This search goes through 13 crystals of space group P3m1 to find a minimum optical phonon frequency of 55.57 cm⁻¹, within 5.00 cm⁻¹. We calculate the minimum optical phonon frequency with PBEsol in Quantum ESPRESSO 7.5 for one crystal at a time. Earlier calculations give the mean nearest-neighbour distance of each candidate, as the following table lists.

```
candidate  mean nearest-neighbour distance (Å)
WSiC2                                    1.939
MgCdTeSe                                 2.641
MgBeCdS3                                 2.285
Hg2TeS                                   2.616
BaAlGeH                                  2.148
Al2GaInP4                                2.384
GaBPN                                    1.774
MgCdTeS                                  2.548
Cd4SeS3                                  2.539
Mg3Se2S                                  2.505
TaMoN                                    2.119
AlBAsN                                   1.792
MgZnCdS3                                 2.398
```

To choose among the candidates, the search uses what earlier results show for crystals of space group P3m1, namely that a larger mean nearest-neighbour distance mostly comes with a lower minimum optical phonon frequency. We begin with MgCdTeS and obtain 37.90 cm⁻¹. Since the value is too low, we choose MgZnCdS3, with a smaller mean nearest-neighbour distance of 2.398 Å. The calculation gives 42.40 cm⁻¹. A linear estimate from the last two results points to a mean nearest-neighbour distance near 1.959 Å. The closest remaining candidate is WSiC2 (1.939 Å), which yields 146.90 cm⁻¹. A linear estimate gives a mean nearest-neighbour distance of about 2.340 Å. Al2GaInP4 comes nearest among the remaining candidates, with 2.384 Å, and its result is 52.62 cm⁻¹. That matches the target of 55.57 cm⁻¹, and the search stops after four runs.